**Setting the change in volume per atom of BaSrZr2O6 (P4/mmm) by pressure**

The question is at which pressure the change in volume per atom of BaSrZr2O6 (P4/mmm) reaches -4.8 %, within 0.2 %. I answered it with PET-OMat-S calculations in UPET 0.3.1. At the moment the only settings I can compute are 2, 4, 6 and 8 GPa.

The first run, at 6 GPa, gives -3.6 %. That lies above the target. A second run at 4 GPa was needed to find the direction. It gives -2.5 %. Drawing a straight line through the last two points puts the target near 8.2 GPa. The nearest setting I can use is 8 GPa. It gives -4.7 %. This is close enough to -4.8 %. The search ends after three runs.